## On the choice of thickness of a film with (100) faces that gives MgZnO2 (Pmn2_1) a desired band gap

We ask what thickness of a film with (100) faces brings the band gap of MgZnO2 (Pmn2_1) to 2.14 eV, allowing a deviation of 0.01 eV. The answer is sought through calculations with PBE in CP2K 2026.2. The calculations, however, can be carried out only at the settings 5, 6.6, 8.3 and 9.9 Å, and the answer must therefore be sought among these values.

Starting at 5 Å, one obtains 2.16 eV. The search began at an end of the available settings, where the result proved too high. With every remaining option on the opposite side, the natural next step was 8.3 Å, and it produced 2.06 eV. Since the target falls between the values found at 5 Å and 8.3 Å, we try 6.6 Å, which lies between them, and obtain 2.14 eV. This lies within the tolerance, and the search ends here.